### Searching crystals of space group P3m1 for a given elastic constant C11

Among 10 crystals of space group P3m1, we seek an elastic constant C11 of 175 GPa, within 20 GPa. Each trial is one PBEsol calculation in the unnamed plane-wave code. Start from formation energy, known for each candidate from earlier calculations.

```json
[
  {"candidate": "HfNbSi", "formation energy (eV/atom)": -0.17},
  {"candidate": "SrZnCdAs2", "formation energy (eV/atom)": -0.61},
  {"candidate": "CuAuPd2Sn", "formation energy (eV/atom)": -0.13},
  {"candidate": "ZrNbCN", "formation energy (eV/atom)": -1.16},
  {"candidate": "GaAlN2", "formation energy (eV/atom)": -1.02},
  {"candidate": "Rb2KTa3O9", "formation energy (eV/atom)": -2.68},
  {"candidate": "Rb2KTaNb2O9", "formation energy (eV/atom)": -2.60},
  {"candidate": "Rb2KNb3O9", "formation energy (eV/atom)": -2.56},
  {"candidate": "GaIn2P3", "formation energy (eV/atom)": -0.25},
  {"candidate": "Nb2WCN2", "formation energy (eV/atom)": -0.90}
]
```

Use the trend found earlier for crystals of space group P3m1: a higher formation energy mostly means a lower elastic constant C11.

1. First, GaAlN2. Its elastic constant C11 comes out as 361 GPa.
2. To bring the value down, we choose a higher formation energy. CuAuPd2Sn has −0.13 eV/atom and gives 172 GPa.

This is the one looked for. It agrees with 175 GPa within the tolerance.